Among 9 crystals that contain silicon, one was sought with a mean nearest-neighbour distance of 2.215 Å, within 0.020 Å. The optB88-vdW calculations, run in CP2K 2026.2, took one candidate at a time.

Each candidate's mean atomic mass was already available and is listed below.

```
candidate	mean atomic mass (u)
Si6GeC5 (P3m1)	25.10
PdSi (Pnma)	67.25
CrSi2 (P6_222)	36.06
HfSi (Pnma)	103.29
SiSeS (Pbcm)	46.37
TaVSi (P4/nmm)	86.66
HfSi3O8 (C2/m)	32.56
SiSe2 (CdI2 type)	62.01
AuSi4 (Ccce)	61.86
```

For crystals that contain silicon, earlier results suggested that a higher mean atomic mass usually meant a larger mean nearest-neighbour distance, so the search followed that lead.

The first candidate was AuSi4, with a mean nearest-neighbour distance of 2.472 Å. With the result too high, the next pick was HfSi3O8, whose mean atomic mass was lower at 32.56 u. It gave 1.819 Å. The last two points, on a straight line, placed the target at a mean atomic mass of about 50.33 u. Among those left, SiSeS with 46.37 u came closest. Its result was 2.205 Å. With that result, the search had found its crystal after three runs.